We look for the thickness of a film with (110) faces at which InP (zinc blende) has an ionisation energy of 5.81 eV, within 0.01 eV, using HSE06@PBE in GPAW 26.7.0. All calculations start from structures relaxed with PBE. We can run the calculations at 4.2, 8.4, 12.6 and 16.8 Å, and at no other settings.

The search begins with a run at 16.8 Å, which gives 5.57 eV. Starting from an extreme setting gave a value that is too low. That leaves settings on one side only, and the next run, with 8.4 Å, gives 5.63 eV. The step helped but did not go far enough. At 4.2 Å, further along, the result is 5.81 eV. This result is close enough to 5.81 eV, so we stop here.